At which biaxial strain in the (0001) plane does the density of Sr3CoIrO6 (R-3c) come to 6.408 g/cm³, within 0.020 g/cm³? Runs with CHGNet 0.3.0 in the chgnet package were made to find out. Runs were possible only at the following settings: 0, +1.5, +3 and +4.5 %.

A first run at 0 % gave 6.624 g/cm³. The result up to this point was too high, and stretching a crystal usually lowers its density. The search therefore went on with +1.5 %, which gave 6.518 g/cm³. A straight line through the last two runs reached the target at about +3.1 %. The nearest setting available, +3 %, gave 6.396 g/cm³. That met the target of 6.408 g/cm³ within the tolerance, so the search stopped.